A target volume per atom among crystals of space group P4mm that contain ruthenium

This search asks which of 11 crystals of space group P4mm that contain ruthenium has a volume per atom of 15.37 Å³, within 0.10 Å³. We calculate the volume per atom with PET-OMat-S in UPET 0.3.1, one candidate at a time.

The table below lists the mean atomic mass of each candidate, which is already known.

```
candidate    mean atomic mass (u)
TiCoCuRu                       68
CrInCuRu                       83
Ti2Al3RhRu4                    68
TiNbCoRu                       75
Ti2Al3IrRu4                    77
Ta2CuRu                       132
AlGaNiRu                       64
TaAlCoRu                       92
NbAlRhRu                       81
Ti3Al3RhRu5                    69
TaInCoRu                      114
```

In earlier results, crystals of space group P4mm that contain ruthenium whose mean atomic mass is higher mostly show a volume per atom that is larger. The choice of candidates relies on this.

For TaInCoRu, the first candidate, the calculation yields 15.75 Å³.

The result exceeds the target. We pick CrInCuRu, with a lower mean atomic mass of 83 u, and obtain 15.39 Å³.

This is the crystal the search looks for, so the search stops.